The question to be answered is at which strain along [100] under uniaxial stress the volume per atom of Cs2Sn2Br3Cl3 (P-4m2) reaches 39.36 Å³, within 0.07 Å³. It is answered by calculations with PBE in GPAW. It is assumed that runs are possible at 0, +1.2, +2.4 and +3.6 % and at no other settings.

The search is begun at 0 %, where 38.52 Å³ is found. The next setting is fixed by the observation that stretching a crystal usually gives it more volume. As the present value is too low, the run is made at +2.4 %. It gives 39.16 Å³.

A straight line through the last two runs reaches the target at about +3.2 %. The nearest available setting is +3.6 %, which gives 39.49 Å³. Between +2.4 % and +3.6 %, which are neighbours among the available settings, the result passes through 39.36 Å³. Neither value is within the tolerance, however. The setting +3.6 % comes closest, giving 39.49 Å³. If a straight line is drawn between the two results, the target is met at about +3.1 %.